For SiSn2C (R3m), the strain normal to the plane depends on the biaxial strain in the (0001) plane. This search finds the biaxial strain in the (0001) plane that gives a strain normal to the plane of 0.409 %, within 0.040 %. The calculations are done with PBE in CP2K. Calculations are restricted to the settings -1, -0.5, +0.5 and +1 %.

The starting setting is +0.5 %. The calculated value there is -0.192 %.

The current value is too low. It is known that a crystal that is stretched in a plane usually gets thinner across it. The search therefore moves to -0.5 %, which gives 0.200 %.

The last two results define a straight line. This line meets the target at about -1.03 %. The next run uses the nearest setting, -1 %, and gives 0.414 %.

The result is close enough to the target. The search finishes after three runs.